This section determines the biaxial strain in the (001) plane at which the band gap of SiC7 (P-43m) reaches 2.111 eV, within 0.030 eV, using PBE calculations in ABINIT. Runs can be carried out at 0, +0.8, +1.6 and +2.4 %, and at no other setting.

The first run, at 0 %, gives 2.692 eV. The value from the first run, made at the end of the available range, is too high. The search accordingly moves to the settings that remain on one side, beginning with +0.8 %, which gives 2.485 eV. By a linear estimate through the last two points, the target lies at about +2.25 %. The next run therefore uses +2.4 % and gives 2.093 eV. This satisfies the tolerance, which concludes the search.